For TaNbC2 (P-6m2), the share of C replaced by P is sought at which the lattice parameter c equals 4.975 Å to within 0.030 Å. The runs use PBE in VASP 6.6.1. Calculations can be done at 0, 33.3, 50, 83.3 and 100 % and at no other setting.

At 83.3 %, the first run gives 4.900 Å.

This is too low, and one run does not show which way to go, so a second run is made at 100 %. It gives 4.972 Å.

This is within the tolerance, and the search ends.